**Screening crystals of space group Cmmm for a target bulk modulus**

Among 13 crystals of space group Cmmm, one with a bulk modulus of 215 GPa, within 4 GPa, is sought. The bulk modulus is obtained with PET-OMat-S in UPET 0.3.1, one candidate per run. The table lists the volume per atom of each candidate, taken from earlier calculations.

| candidate | volume per atom (Å³) |
|---|---|
| TiMnO4 | 10.211 |
| Fe3Co2Pd | 12.407 |
| Ti3MoN4 | 9.730 |
| TiVSi2 | 13.845 |
| AlInFe4B4 | 9.795 |
| TiNbCr2O8 | 10.918 |
| Hf3CN2 | 11.958 |
| Fe6Co5Ni | 11.480 |
| W2SO9 | 13.650 |
| Y3HfN4 | 13.753 |
| Y3TiN4 | 13.257 |
| ZrHf2VO8 | 12.200 |
| CsRbFe4As4 | 21.765 |

The candidates are crystals of space group Cmmm. For such crystals of space group Cmmm, earlier results link a larger volume per atom with a lower bulk modulus in most cases. The choice relies on this link.

The search starts with Ti3MoN4, which gives 287 GPa. Above target. Next is W2SO9, chosen for its larger volume per atom (13.650 Å³), with the result 160 GPa. On a linear estimate, the target corresponds to a volume per atom of about 11.952 Å³. Among the candidates not yet tried, Hf3CN2 is closest with 11.958 Å³. Its result is 250 GPa. Joining the two most recent results by a straight line indicates a volume per atom of about 12.616 Å³. Among those left, Fe3Co2Pd (12.407 Å³) lies nearest and gives 165 GPa. The result is too low, so the next candidate has a smaller volume per atom: ZrHf2VO8, at 12.200 Å³. It gives 205 GPa. Result of the search: no match. To meet the target of 215 GPa, the wanted crystal should have a volume per atom between 11.958 Å³ and 12.200 Å³, judging from the computed values and the rule used to choose candidates. No untried candidate lies in this range. The best result was 205 GPa, for ZrHf2VO8.